Choosing the share of Cl replaced by Br for a set volume per atom in Cs2TeCl6 (Fm-3m)

The task is to find the share of Cl replaced by Br at which Cs2TeCl6 (Fm-3m) has a volume per atom of 32.429 Å³, within 0.200 Å³. The calculations use PBEsol in VASP. Runs are possible only at 0, 16.7, 50, 83.3 and 100 %.

A first calculation at 83.3 % yields 35.111 Å³.

The result is too high, and one run cannot show the direction. So the next run is at 50 %, which gives 33.786 Å³.

A linear estimate from the last two runs puts the target at about 16 %. The closest setting on offer is 16.7 %. It gives 32.304 Å³.

The result is close enough to the target. No further runs are needed.